Sought is the strain along [010] under uniaxial stress that brings the minimum direct gap of MoO3 (P2_1/m) to 4.180 eV, to within 0.007 eV, as calculated with HSE06@PBE in GPAW. All structures come from an earlier relaxation with rev-vdW-DF2, a different method. Only the following settings are available: -0.5, 0, +0.5 and +1 %.

The first run, at 0 %, gives 4.282 eV. That is too high, and one run alone does not show which way to go, so a second run is made at −0.5 %. It gives 4.322 eV. A straight line through the last two runs reaches the target at about +1.28 %. The nearest available setting is +1 %, which gives 4.176 eV. Here the result meets the target of 4.180 eV within the tolerance, and the search is finished.